The task is to pick from 13 crystals of space group I4/mmm the one whose density comes within 0.20 g/cm³ of 3.78 g/cm³. Calculations with PBE in the unnamed code are run for one candidate at a time. Before any calculation, the mean atomic mass of all candidates is known. It is listed below.

| candidate | mean atomic mass (u) |
|---|---|
| Ba | 137.3 |
| Mg2Zn3O5 | 32.5 |
| In2BAs3 | 77.5 |
| MgTl2S2 | 99.4 |
| Zr2TiC3 | 44.4 |
| YNb2 | 91.6 |
| TiTa3 | 147.7 |
| CdF2 | 50.1 |
| Zn2P | 53.9 |
| Mg2Cd3O5 | 46.6 |
| Hg3Te | 182.3 |
| TiH2 | 16.6 |
| Mg3Si | 25.2 |

Earlier results for crystals of space group I4/mmm show that those with a higher mean atomic mass mostly have a higher density, and we use this to guide the choice among the candidates.

For Zn2P, our first candidate, the result is 5.62 g/cm³. Since the result is too high, we choose TiH2, whose mean atomic mass of 16.6 u is lower. The calculation gives 3.84 g/cm³. With this result the search ends, since the crystal matches the target of 3.78 g/cm³.